We searched for the biaxial strain in the (100) plane that brought the in-plane stress of GaAlN2 (Pmn2_1) to 5.7 GPa, to within 1.0 GPa, using PBEsol calculations in VASP. Only a fixed set of settings was available for the simulations: -3, -1.5, +1.5 and +3 %.

A first calculation at +3 % yielded 11.5 GPa. The value so far was too high. Since more stretching needs more tensile stress, the next run used +1.5 %, which gave 5.9 GPa. This result fell within the tolerance, so no further runs were needed. In all, the search took two runs.